Question: which of 10 films that contain silicon has an ionisation energy of 6.6 eV, within 0.1 eV? The ionisation energy is calculated one candidate at a time with PBE in Quantum ESPRESSO.

Known band gaps of the candidates, from earlier calculations:

```
candidate          crystal structure                    film  band gap (eV)
Si5S8O2(110)                       –  10 Å, O at the surface          3.079
Si2GeSn(11-20)                  P3m1         4.1 Å, H-capped          2.716
SiGe2(100)                      C2/m        12.0 Å, H-capped          0.941
ZrSiC2(11-20)                    R3m                   6.6 Å          0.713
Zn3Si2GeN6(10-10)               P31m                   4.7 Å          0.997
Si5S2O8(001)                       –   9 Å, S at the surface          2.898
SiSn(010)                       Imm2         7.4 Å, H-capped          0.985
Si6GeC(010)                       Cm                   3.7 Å          0.696
SnSiO4(100)                   Pmn2_1                   6.0 Å          1.286
SiGe(010)                       Pmm2        13.9 Å, H-capped          0.953
```

Earlier results for films that contain silicon show that those with a larger band gap mostly have a higher ionisation energy. This guides the choice of the next candidate.

First candidate: Si6GeC(010), ionisation energy 5.0 eV. Too low. SnSiO4(100), whose band gap is 1.286 eV, is larger in band gap and gives 7.5 eV. A linear estimate puts the target at a band gap of about 1.074 eV. Zn3Si2GeN6(10-10) comes nearest with 0.997 eV and yields 5.6 eV. The search ended without a match. Based on the results so far and the search rule, the wanted crystal should have a band gap between 0.997 eV and 1.286 eV, but none of the untried candidates falls in that range. The closest result was that of SnSiO4(100), at 7.5 eV.